The question addressed was which of 9 crystals of three elements attains a density of 6.32 g/cm³, within 0.10 g/cm³. The density was calculated successively for single candidates, using PBE with the unnamed plane-wave code. The mean atomic mass, already known for each candidate, is listed in the following table.

```
candidate  structure  mean atomic mass (u)
AgAu2Sb2      I4/mmm                149.07
AgBiO2      P6_3/mmc                 87.21
In6AsP5         C222                 76.56
Al5Co2Cu3     P4/mmm                 44.34
LuHO2         Pmn2_1                 51.99
ZrHfO4        I4_1md                 55.62
Y2Ga5In       I4/mmm                 80.16
KGaF4          I-4m2                 30.80
Cs3YbF6        Fm-3m                 68.58
```

The selection is guided by earlier results for crystals of three elements, in which a higher mean atomic mass mostly went with a higher density.

The search was started with Cs3YbF6. Its density was found to be 4.53 g/cm³.

Since the last result was too low, a candidate with a higher mean atomic mass was taken. For AgBiO2 (87.21 u), 7.64 g/cm³ was obtained.

Drawing a straight line through the previous two results pointed to a mean atomic mass of about 79.30 u. Among those left, Y2Ga5In (80.16 u) was closest. Its result was 6.45 g/cm³.

The value exceeds the target. Accordingly, In6AsP5, whose mean atomic mass is lower at 76.56 u, was calculated next and yielded 4.72 g/cm³.

The search was ended without a match. From the results obtained so far and the rule by which the search was guided, the mean atomic mass of the wanted crystal is expected to lie between 76.56 u and 80.16 u, but none of the untried candidates falls in that interval. The closest result was obtained for Y2Ga5In, with 6.45 g/cm³.